Dependence of the density of ZnSe (wurtzite) on share of Zn replaced by Hg

The search determines the share of Zn replaced by Hg at which the density of ZnSe (wurtzite) reaches 7.212 g/cm³ to within 0.090 g/cm³, using MACE-MPA-0 calculations in MACE 0.3.16. Results are available solely for 0, 25, 50, 75 and 100 %.

The search starts at 25 %, with 5.820 g/cm³. As the value is too low and the trend unknown, a second run at 50 % yields 6.487 g/cm³. By a straight line through the two latest runs, the target lies at about 77 %, so 75 % is next, giving 7.031 g/cm³. A further step, to 100 %, yields 7.469 g/cm³. The target of 7.212 g/cm³ falls between the results of the neighbouring settings 75 % and 100 %, and the search ends without a setting that meets it. Linear interpolation suggests about 85 %. Of the two, 75 % is closer, with 7.031 g/cm³.